# Finding the biaxial strain in the (010) plane that gives Si2N2O (Cmc2_1) its wanted volume per atom

Calculations with PET-OMAD-S+D3(BJ) in UPET 0.3.1 tell us at which biaxial strain in the (010) plane the volume per atom of Si2N2O (Cmc2_1) equals 11.53 Å³ within 0.03 Å³. Only the settings -3.6, -2.4, -1.2 and 0 % are available for a run, and the search stays within them.

A first run at 0 % returns 11.76 Å³.

The current result is too high. Since stretching a crystal usually gives it more volume, the next run moves to −1.2 %, which gives 11.52 Å³.

This lies within the tolerance, so the search stops after two runs.